Which of these 10 crystals that contain silver has a minimum direct gap of 0.932 eV, give or take 0.100 eV? One candidate at a time, HSE06 calculations in VASP answer that.

For each candidate, the mean nearest-neighbour distance is available from earlier calculations:

\begin{tabular}{lr}
\hline
candidate & mean nearest-neighbour distance (Å) \\
\hline
Mg2GaAgS4 (I-42m) & 2.3613 \\
MgCuAgSiSe4 (I-4) & 2.3916 \\
GaAgSe2 (P-4m2) & 2.4917 \\
AlGa3Ag4S8 (C2) & 2.3492 \\
CdAgAuSiSe4 (I-4) & 2.4258 \\
AlAgO2 (P3m1) & 1.9767 \\
CuAgHgSiS4 (I-4) & 2.2687 \\
ScAg2AsS4 (P2/m) & 2.6182 \\
AlCd2AgS4 (I-42m) & 2.3725 \\
GaAgHg2Te4 (I-4) & 2.7136 \\
\hline
\end{tabular}

The choice is guided by a trend seen in earlier results for crystals that contain silver: a larger mean nearest-neighbour distance mostly goes with a smaller minimum direct gap.

I began with AlAgO2 and got a minimum direct gap of 3.438 eV. That is too high, so a crystal with a larger mean nearest-neighbour distance comes next: GaAgSe2, whose mean nearest-neighbour distance is 2.4917 Å. It gives 0.937 eV. Close enough: this is the crystal that was wanted.